Target bulk modulus: 157.2 GPa, within 7.0 GPa. Candidates: 8 crystals of space group P3m1. Calculated one by one, MACE-MPA-0, MACE. Earlier calculations give the mean nearest-neighbour distance of each candidate. They are listed below.

| candidate | mean nearest-neighbour distance (Å) |
|---|---|
| MnCoTeSe | 2.5791 |
| Al2CoPt | 2.5109 |
| WMoGeC | 2.3130 |
| Hg6TeSe2S3 | 2.6537 |
| Co7Ag2Sn3 | 2.5259 |
| InAuPd2Sn | 2.7283 |
| SrZn2SbAs | 2.7488 |
| Co2PtRh | 2.5664 |

Earlier results on crystals of space group P3m1: as the mean nearest-neighbour distance rises, the bulk modulus mostly falls. A larger mean nearest-neighbour distance usually means a lower bulk modulus. This guides which candidate to try.

Run 1 is Hg6TeSe2S3. Its bulk modulus comes out at 41.2 GPa.

Too low a result points to a smaller mean nearest-neighbour distance, and WMoGeC, at 2.3130 Å, is calculated next, yielding 217.4 GPa.

Over target, so larger mean nearest-neighbour distance next. Candidate Co7Ag2Sn3, mean nearest-neighbour distance 2.5259 Å. Result: 110.0 GPa.

This is below the target, so a crystal with a smaller mean nearest-neighbour distance is next: Al2CoPt, with 2.5109 Å. It gives 149.9 GPa.

Result: none. Wanted a crystal with a mean nearest-neighbour distance between 2.3130 Å and 2.5109 Å. This follows from the results so far and the rule that guided the search. No remaining candidate has a value there. Al2CoPt was nearest, at 149.9 GPa.